Among 14 crystals of space group F-43m, we look for one with an electronic permittivity of 6.7 within 0.2. The electronic permittivity is calculated for one candidate at a time with PBEsol in Quantum ESPRESSO.

Previous calculations give the band gap of all candidates. They are shown in the following table.

| candidate | band gap (eV) |
|---|---|
| CsNaYTlCl6 | 4.21 |
| CsKPdF6 | 2.26 |
| CsKSiF6 | 7.16 |
| BaSrHfTiO6 | 2.51 |
| CsKB6H6 | 4.52 |
| LiTiAlPd | 0.87 |
| SrCaOsH6 | 2.51 |
| Si5GeN8 | 3.41 |
| ZrSi4GeN8 | 2.87 |
| NaBH4 | 6.26 |
| SiGeO4 | 4.26 |
| CsRbNaScF6 | 7.13 |
| CsKNaAlH6 | 2.11 |
| TiSi5N8 | 3.15 |

Among crystals of space group F-43m, a larger band gap mostly goes with a lower electronic permittivity. This is known from earlier results. We use it to choose the next candidate.

The first candidate is Si5GeN8, with an electronic permittivity of 5.5. The result is below the target. A smaller band gap is chosen next: ZrSi4GeN8, with 2.87 eV, which gives 6.6. The result agrees with the target of 6.7 within the tolerance. This crystal is the one looked for.